## Which of the crystals that contain barium has the density of states near the Fermi level I am after

Question for this entry: which of the 9 crystals that contain barium reaches a density of states near the Fermi level of 0.21 states/eV per atom (within 0.03 states/eV per atom)? Each candidate gets its own r2SCAN+rVV10 calculation in the unnamed plane-wave code. For each candidate I already have the mean atomic mass:

```
candidate,structure,mean atomic mass (u)
Ba2TaBiO6,P4/mmm,76
BaZn4Si3,P4/mmm,60
BaFe2As2,I4/mmm,80
BaEuSi4,P-3m1,67
Ba2CuO3,Immm,64
Ba3Ni,Cmmm,118
BaCaSi4,P-3m1,48
Ba3Cu,Cmmm,119
BaNi3O4,Cmmm,47
```

Previous results for crystals that contain barium link a higher mean atomic mass with a higher density of states near the Fermi level in most cases, and I choose the next candidate with that in mind.

1. For BaFe2As2, the first candidate, the result is 0.60 states/eV per atom.
2. To bring the value down I chose BaZn4Si3, whose mean atomic mass of 60 u is lower. Its result is 0.20 states/eV per atom.

Close enough to 0.21 states/eV per atom. This is the one.